Runs with rev-vdW-DF2 in VASP 6.6.1 are used to find the pressure at which CrPI (P-6m2) reaches a density of 5.354 g/cm³. A deviation of up to 0.050 g/cm³ is accepted. Calculations are available only at 0, 2, 4 and 8 GPa.

The search starts at 0 GPa. The result is 4.819 g/cm³.

A result that is too low calls for a change of setting. The change is chosen because pressure raises the density. 4 GPa is taken next. It yields 5.364 g/cm³. This is within the tolerance. The search ends here.